## Adjusting the mean nearest-neighbour distance of Sn (I4_1/amd) by varying the biaxial strain in the (001) plane

The question is at which biaxial strain in the (001) plane the mean nearest-neighbour distance of Sn (I4_1/amd) reaches 3.0002 Å, within 0.0080 Å. Calculations with TPSS in VASP 6.6.1 provide the answer. Only the settings -3, -1.5, 0, +1.5 and +3 % can be examined, as the runs are restricted to these values.

A first run at 0 % produces 3.0411 Å. Because stretching a crystal usually moves its atoms apart, a result that is too high points to the side of the range where −3 % lies, and the run at that setting gave 2.9604 Å. A linear estimate based on the two most recent runs places the target near −1.5 %, so the next calculation is made at −1.5 %, the closest available setting. It yields 3.0006 Å. This lies within the tolerance, and the search ended there.